This entry records the search for a crystal, among 11 crystals that contain fluorine, with a band gap of 5.56 eV, within 0.08 eV. The band gap is calculated with PBE in Quantum ESPRESSO, one candidate at a time. All structures used here were previously relaxed with r2SCAN.

For all candidates, the mean atomic mass is available in advance, as shown below.

```
candidate  structure  mean atomic mass (u)
MgF2        fluorite                  20.8
Cs2SiF6        Fm-3m                  45.3
NaSbF6         Fm-3m                  32.3
KAsF6            R-3                  28.5
CaMgF4        P4/mmm                  23.4
CaMg3F8        Pm-3m                  22.1
NaBiF4          R-3m                  51.3
Ca3MgF8        Pm-3m                  24.7
YOF             R-3m                  41.3
YSF             R-3m                  46.7
NaF        rock salt                  21.0
```

The search is guided by earlier results for crystals that contain fluorine: in these, a higher mean atomic mass is mostly accompanied by a smaller band gap.

YOF is taken as the starting candidate, and its band gap is found to be 5.03 eV. This lies below the target. With its lower mean atomic mass of 32.3 u, NaSbF6 is calculated next and gives 5.28 eV. A linear estimate from the two most recent results places the target near a mean atomic mass of 22.2 u. The closest remaining candidate is CaMg3F8 (22.1 u), which yields 6.44 eV. Linear estimation from the two latest results points to a mean atomic mass near 29.8 u. The remaining candidate closest to this is KAsF6 (28.5 u), for which the result is 5.59 eV. The result is within the tolerance, and the search ends with this crystal.